My goal was a longitudinal speed of sound of 4.27 km/s for PbSe (rock salt), within 0.10 km/s, by adjusting the share of Pb replaced by Mg. I did the calculations in UPET at the PET-OMAD-S level. Runs are possible only at 0, 25, 75 and 100 %.

Starting at 25 %, I got a value of 3.38 km/s. Since the value was too low and one run says nothing about the direction, I checked 0 % too and found 3.03 km/s.

A linear estimate from the two latest runs gives about 89 %. The nearest available setting is 100 %, and there the result was 5.31 km/s. A straight line through the last two runs reaches the target at about 54 %. The nearest setting I could use was 75 %, and it gave 4.24 km/s. This is close enough to 4.27 km/s, and the search ended with that run.